**Determination of the biaxial strain in its plane at which WTe2 (single layer) attains a target mean nearest-neighbour distance**

It was to be determined at which biaxial strain in its plane the mean nearest-neighbour distance of WTe2 (single layer) comes to 2.731 Å within 0.001 Å. Calculations were performed with GPAW at the PBE level. The accessible settings are restricted to -0.8, 0, +0.8 and +1.6 %, and no runs are possible at any other value.

Initially, 0 % was used, and 2.736 Å was obtained.

A value that is too high has been obtained up to this point. Since stretching a crystal usually moves its atoms apart, the setting −0.8 % is selected next, and the result is 2.731 Å. This lies within the tolerance, and the search is ended.